**Search over pressure for a chosen lattice parameter b of SiO2 (Cc)**

The task is to find the pressure at which the lattice parameter b of SiO2 (Cc) reaches 8.60 Å, within 0.04 Å. Each run is an r2SCAN calculation in VASP. Runs are available only at the following settings: 0, 3, 6 and 9 GPa.

The first run, at 3 GPa, gives 8.16 Å.
The current value is too low. Since pressure usually shortens the lattice parameters, the next run uses 0 GPa, which gives 8.61 Å.
This is within the tolerance of the target, and the search ends after two runs.